Which of these 17 films that contain lead has an electron affinity of 1.77 eV, within 0.04 eV? We'll check them one by one, using r2SCAN in GPAW.

Each candidate has a known band gap from earlier calculations. They are listed below.

```
candidate         crystal structure    film  band gap (eV)
SnPb2Te2Se(100)                Imm2   8.9 Å           0.73
SnPb4S5(010)                   Immm   5.8 Å           1.76
PbSe(001)                 rock salt   6.2 Å           1.65
CdPb2S3(100)                   Immm   4.0 Å           2.22
PbS(110)                  rock salt   8.3 Å           1.61
CdPbTeSe(11-20)                 R3m   6.4 Å           1.98
MgPb2Te2Se(110)                I4mm   6.3 Å           1.00
PbF2(001)                      Pnma   7.6 Å           4.94
ZnPbSeS(10-10)               P6_3mc  10.2 Å           1.42
HgPbS2(11-20)                   R3m   8.2 Å           1.70
Pb2TeS(11-20)                  R-3m   8.7 Å           1.41
Mg3SnPb2Se6(010)               C2/m  12.4 Å           1.15
SnPb2Se3(11-20)               P-3m1   8.6 Å           1.05
CdPbTeS(11-20)                  R3m   8.4 Å           1.49
Pb5Se2S3(010)                  Immm   9.2 Å           1.14
SnPbTe2(110)                 P4/mmm   9.5 Å           0.45
PbSO3(010)                   P2_1/m  10.6 Å           3.43
```

Earlier results for films that contain lead show a pattern. Those with a larger band gap mostly have a smaller electron affinity. We use that to pick the next candidate.

For PbSe(001), the electron affinity is 2.94 eV. That's our starting point.

Above target. Next is PbSO3(010), whose band gap is larger, at 3.43 eV. We get 2.86 eV.

The value is too high, so we move to a larger band gap. We take PbF2(001) (4.94 eV) and get 1.75 eV.

Target met. PbF2(001) gives 1.75 eV, after three runs in total.